To find a surface energy of 3.01 J/m² within 0.10 J/m² among 10 films with (11-20) faces, candidates are calculated one at a time with PBE in GPAW.

Values of mean nearest-neighbour distance for all candidates, taken from earlier calculations, are as follows.

\begin{tabular}{lrrr}
\hline
candidate & crystal structure & film & mean nearest-neighbour distance (Å) \\
\hline
Zr2CN(11-20) & R-3m & 4.9 Å & 2.2491 \\
CaGa2(11-20) & P6/mmm & 8.6 Å & 2.7965 \\
MoB2(11-20) & R-3m & 4.5 Å & 1.8890 \\
WSiC2(11-20) & R3m & 9.3 Å & 1.9082 \\
Ge2SnTe2Se(11-20) & P3m1 & 4.2 Å & 2.7306 \\
ZnCdSe2(11-20) & R3m & 8.4 Å & 2.4891 \\
TaGaC2(11-20) & R3m & 6.9 Å & 1.9971 \\
AlIn2P3(11-20) & P3m1 & 6.2 Å & 2.4529 \\
SiGe2C(11-20) & P3m1 & 3.6 Å & 1.9983 \\
ScAl2P3(11-20) & P-6m2 & 3.6 Å & 2.4155 \\
\hline
\end{tabular}

Previous results for films with (11-20) faces link a larger mean nearest-neighbour distance mostly to a lower surface energy, and the choice is based on this.

For the first candidate, WSiC2(11-20), the surface energy is 1.92 J/m². This is too low, so a crystal with a smaller mean nearest-neighbour distance follows: MoB2(11-20) (1.8890 Å), which gives 2.99 J/m². This crystal matches the target of 3.01 J/m² within tolerance and is the one sought, found after two runs.